### Finding the strain along [0001] under uniaxial stress at which CdS (wurtzite) reaches a target uniaxial stress

The aim was to find the strain along [0001] under uniaxial stress that brings the uniaxial stress of CdS (wurtzite) to −0.6 GPa, within a tolerance of 0.1 GPa, on the basis of PBEsol calculations carried out in the unnamed code. Runs can be carried out only at -2, -1, +1 and +2 %, with no intermediate settings.

The first run, at +2 %, gives 1.4 GPa. So far the value is too high. It is known that more stretching needs more tensile stress, and the search therefore continues with +1 %, for which we obtain 0.7 GPa.

From a straight line through the last two points, the target should lie at roughly −0.9 %. The run at −1 %, the nearest setting available, yields −0.6 GPa. With −0.6 GPa at −1 %, the target of −0.6 GPa is reached after three runs.